At what biaxial strain in the (0001) plane does the elastic constant C11 of YGaN2 (P3m1) come to 204 GPa, give or take 1 GPa? This search answers the question with PBEsol calculations run in Quantum ESPRESSO. Runs are available at -3, -2, -1 and 0 % and at no other settings.

The first run, at 0 %, gives 188 GPa.

With the starting setting at the edge of what is available and its result below the target, the search can only proceed in one direction. It moves to -1 %, where the calculation returns 196 GPa.

The linear estimate from the last two runs is about -2.0 %. The nearest setting we can use is -2 %, and it gives 204 GPa.

That is within the tolerance, and the search stops here, after three runs in total.